Selecting among crystals that contain ruthenium by density

Among 15 crystals that contain ruthenium, one with a density of 5.061 g/cm³ is wanted, to within 0.200 g/cm³. The density is obtained for each candidate in turn with PBE, using VASP 6.6.1. For every candidate, the mean atomic mass is known in advance:

```
candidate           mean atomic mass (u)
CsRu2 (P4/mmm)                    111.68
Rb3Ru (P6/mmm)                     89.37
Al2RuCN2 (I4/mmm)                  32.51
Ga3IrRu (P6/mmm)                  100.49
AlRu3 (Fm-3m)                      82.55
Ru4B (P6/mmm)                      83.02
RuGe4P3 (Pm-3m)                    60.56
NaRu (zinc blende)                 62.03
RuSiGe3 (P-6m2)                    69.41
K2Ru2B (P4mm)                      58.23
AlGa3Ru (P4mm)                     67.44
RuSi4 (F-43m)                      42.68
CaRu2O4 (P2/m)                     43.74
Pd2Ru (I4/mmm)                    104.64
AlRuN (P3m1)                       47.35
```

Earlier results for crystals that contain ruthenium show that those with a higher mean atomic mass mostly have a higher density. This trend, which holds for crystals that contain ruthenium, guides the choice of candidates.

For K2Ru2B, the first candidate, the density comes out at 4.756 g/cm³.

That falls short, so the next candidate is NaRu, with a higher mean atomic mass of 62.03 u. The calculation gives 3.564 g/cm³.

This goes against the rule of thumb: NaRu lies further from the target, showing that mean atomic mass is not the whole story. The search goes on. Since the result falls short of the target, Ru4B is chosen next for its higher mean atomic mass of 83.02 u. Its value is 7.842 g/cm³.

A linear estimate from the last two results places the target at a mean atomic mass of about 69.38 u. The nearest remaining candidate is RuSiGe3, at 69.41 u, which yields 5.401 g/cm³.

A straight line through the last two results puts the target at a mean atomic mass of about 67.51 u. Of the candidates left, AlGa3Ru comes closest (67.44 u), and it gives 5.068 g/cm³.

The search therefore ends here, after five runs, with this crystal as the answer.